# Adjustment of biaxial strain in the (100) plane toward a set band gap for MgTiGeO5 (Amm2)

This search sought the biaxial strain in the (100) plane giving MgTiGeO5 (Amm2) a band gap of 4.2 eV, within 0.1 eV. All runs used GLLB-SC with GPAW. Structure relaxation had been done earlier with PBEsol. Runs were possible only at 0, +1.5, +3 and +4.5 %.

The first run, at 0 %, gave 4.9 eV.

The search opened at an extreme setting. The value there exceeded the target, so the next run moved inward to +1.5 %, which yielded 4.7 eV.

A straight line through the last two runs reached the target at about +5.2 %. The nearest available setting, +4.5 %, gave 4.2 eV.

As this lay within the tolerance, the search stopped here, having used three runs.